This entry records a search for the biaxial strain in its plane that brings the ionisation energy of GaIn3Te4 (single layer) to 4.97 eV, with a tolerance of 0.01 eV. Each run uses BLYP in SIESTA 5.4.2. Before these calculations, the structures had been relaxed using PBE. Results can only be obtained for 0, +1.5, +3 and +4.5 %.

The first run, at 0 %, gives 5.07 eV. A value above the target from the first run, taken at an end of the range, leaves only one direction open. Next in that direction is +1.5 %, with a result of 5.01 eV.

A straight line through the last two runs reaches the target at about +2.5 %. The nearest available setting is +3 %, which gives 4.97 eV. This lies within the tolerance, so the search ends here.

The runs discussed, in the order in which they were done:

| strain (%) | ionisation energy (eV) |
|---|---|
| 0 | 5.07 |
| 1.5 | 5.01 |
| 3 | 4.97 |